The task was to find, by calculation with PBEsol in VASP 6.6.1, the strain along [0001] under uniaxial stress at which KNbO3 (R3m) has a volume per atom of 12.82 Å³ within 0.01 Å³. Keep in mind that we can run it at -0.5, 0, +0.5 and +1 %, and at no other setting.

The first run was at -0.5 %, with a result of 12.79 Å³. The value so far is too low. Since stretching a crystal usually gives it more volume, the next setting belongs on the side that corrects this, so I tried +0.5 %, which gives 12.87 Å³. The linear estimate from the two latest runs is about -0.12 %. At 0 %, the nearest setting available, the result was 12.83 Å³. That meets the target within the tolerance, so there was no need to go further. In all, the search used three runs.